**Adjusting the pressure to reach a required density of W3MoSe8 (Pmm2)**

At which pressure does the density of W3MoSe8 (Pmm2) come to 9.91 g/cm³, within 0.07 g/cm³? This was determined from GFN1-xTB calculations in tblite 0.8.0. Apart from 0, 1.5, 3 and 6 GPa, no settings are accessible to the runs.

The initial run was done at 0 GPa and yields 9.29 g/cm³.

The value so far is too low. Since pressure raises the density, the next run uses 3 GPa, which gives 9.78 g/cm³.

The change was in the right direction but too small, so the next run was made further on, at 6 GPa. This gives 10.14 g/cm³.

No available setting reaches the target of 9.91 g/cm³ within tolerance. It is bracketed by the neighbouring settings 3 GPa and 6 GPa, of which 3 GPa is closer, with 9.78 g/cm³. From a straight line between the two results, the target would be met at about 4.1 GPa.